**Biaxial strain in the (111) plane needed for a given minimum direct gap in SrZrO3 (cubic perovskite)**

This entry records a search for the biaxial strain in the (111) plane at which SrZrO3 (cubic perovskite) attains a minimum direct gap of 3.12 eV to within 0.02 eV, using WC in SIESTA. Calculations for this entry are available only at 0, +1, +2 and +3 %.

The first run, at 0 %, gives 3.53 eV.

Too high at the extreme setting, so the next run moves inward. At +1 % the result is 3.40 eV.

A linear estimate from the last two results puts the target near +3.2 %, so the next run is at +3 %, the closest setting available, and gives 3.12 eV.

The search ends here, since 3.12 eV at +3 % is within the tolerance. It took three runs.